Selection by elastic constant C12 among crystals with the wurtzite structure

This entry records a search among 9 crystals with the wurtzite structure for one with an elastic constant C12 of 38.1 GPa, to within 3.0 GPa. Candidates are calculated one after another using SevenNet-0 in SevenNet. The formation energy of each candidate is known from earlier calculations and is listed below.

```
candidate  formation energy (eV/atom)
BeTe                           −0.390
BeSe                           −0.812
ZnO                            −1.472
WN                             −0.224
AlSb                           −0.185
BeO                            −2.772
GeSn                            0.037
CdO                            −1.034
ZnSe                           −0.720
```

Among crystals with the wurtzite structure, a higher formation energy has in earlier results mostly gone with a lower elastic constant C12, and the selection is made accordingly.

1. The first calculation, for ZnSe, yielded 46.5 GPa.
2. As the value is too high, the search moved to a higher formation energy, choosing BeTe (−0.390 eV/atom). The calculation gave 46.8 GPa.
3. Against expectation, BeTe gave a result further from the target. The formation energy does not account for everything, and the search goes on. As the value is too high, the search moved to a higher formation energy, choosing AlSb (−0.185 eV/atom). The calculation gave 40.0 GPa.

The result matches the target of 38.1 GPa, so this is the crystal that was looked for. The search took three runs.